I wanted to know at which biaxial strain in the (0001) plane the density of Hf2Se3S (P-3m1) would come to 7.62 g/cm³, within 0.02 g/cm³. This was worked out with PBE+D3(BJ) calculations in GPAW. For this question, the available settings were -2, -1, 0, +1 and +2 %, and each run used one of these values.

The search began at 0 %, with a result of 7.37 g/cm³. At this point the value was too low. From physics, stretching a crystal usually lowers its density. Following this, −1 % was run next and gave 7.49 g/cm³. A straight line through the last two runs reached the target at about −2.1 %. The nearest available setting was −2 %, which gave 7.61 g/cm³. This met the target of 7.62 g/cm³ within the tolerance, so the search was complete.

The table below gives every run that was made, in the order in which it was done.

```
strain (%)  density (g/cm³)
0                      7.37
−1                     7.49
−2                     7.61
```